The question is which share of Na replaced by Ag gives NaInS2 (R-3m) a band gap of 0.090 eV, within a tolerance of 0.040 eV. Each step is a calculation with LDA, carried out in GPAW 26.7.0. The geometry of each crystal came from an earlier relaxation with PBEsol, a method other than the one used for the values here. Runs are available at 0, 33.3, 66.7 and 100 % and at no other settings.

The first run, at 100 %, gives 0.000 eV. Since the opening run was already at an extreme setting and fell short, the search could only move in one direction from there. It turned next to 66.7 %, which yields 0.187 eV. In the end no setting hits the mark. The neighbouring settings 66.7 % and 100 % give results that bracket the target of 0.090 eV, yet neither falls within the tolerance. The closer of the two is 100 %, at 0.000 eV, and a straight line between the two results would reach the target at roughly 84 %.